# A wanted density of states near the Fermi level among crystals of space group P6_222: search notes

I go through 10 crystals of space group P6_222 one by one, calculating the density of states near the Fermi level with PBEsol in VASP 6.6.1, until one is within 0.010 states/eV per atom of 0.582 states/eV per atom.

Earlier calculations give the following volume per atom for the candidates:

| candidate | volume per atom (Å³) |
|---|---|
| TaGe2 | 15.83 |
| NbAl2 | 16.58 |
| TaAl2 | 16.49 |
| Al2Si | 15.58 |
| MoC2 | 8.55 |
| CrC2 | 6.96 |
| TiSi2 | 13.83 |
| CrPb2 | 24.55 |
| VSi2 | 12.45 |
| WPb2 | 21.65 |

Among crystals of space group P6_222, a larger volume per atom has mostly gone with a higher density of states near the Fermi level in earlier results, so I let the volume per atom guide my choice. Run 1 is NbAl2, giving 0.800 states/eV per atom. Since the value is too high, I pick MoC2, whose volume per atom is smaller at 8.55 Å³. Result: 0.341 states/eV per atom. The linear estimate from the last two results is a volume per atom of roughly 12.77 Å³. The closest remaining candidate is VSi2, at 12.45 Å³. Result: 0.583 states/eV per atom. It matches 0.582 states/eV per atom within the tolerance, so this is the crystal I wanted.